Using PBE in the unnamed plane-wave code, we calculate the elastic constant C13 of 9 crystals of four elements one at a time until one reaches 106.23 GPa, within 4.00 GPa. The next table collects the formation energy for each candidate, as found in earlier calculations.

```
candidate,formation energy (eV/atom)
Y2ScAlN4 (R-3m),-1.4680
Sr2ZrVO6 (P4/mmm),-2.9495
LaTi2AgO6 (P4/mmm),-2.7133
Li2CdSiS4 (I-4),-0.9909
Li2TaPO6 (R-3),-2.2889
AlInCdO4 (R3m),-1.8494
Al2SnPbO6 (P4/mmm),-1.8070
HfSi2SnO8 (I-4m2),-2.5879
Zn2CdHgS4 (P3m1),-0.5765
```

Earlier results for crystals of four elements show that those with a higher formation energy mostly have a lower elastic constant C13. We use this to guide the choice.

The first candidate is AlInCdO4. It gives 114.07 GPa.

Since the value lies above the target, we move to a higher formation energy and take Al2SnPbO6, at -1.8070 eV/atom. It yields 106.49 GPa.

That value matches the target, 106.23 GPa, and the search ends after two runs.